This part searches for a value of the biaxial strain in the (0001) plane that brings the maximum zone-centre phonon frequency without LO shift of BN (wurtzite) to 1148 cm⁻¹. Results within 2 cm⁻¹ count as a match. The method is PBEsol, and the program is VASP 6.6.1. Runs are possible only at the following settings: -2.25, -1.5, -0.75 and 0 %.

A first run is made at -1.5 %. It gives 1137 cm⁻¹.

The result is below the target. With only one run, the direction is not yet known. A second run at 0 % gives 1117 cm⁻¹.

Following a straight line through the last two points, the target lies near -2.33 %. The next run is therefore at -2.25 %. It gives 1147 cm⁻¹.

This is within the tolerance. The search is complete.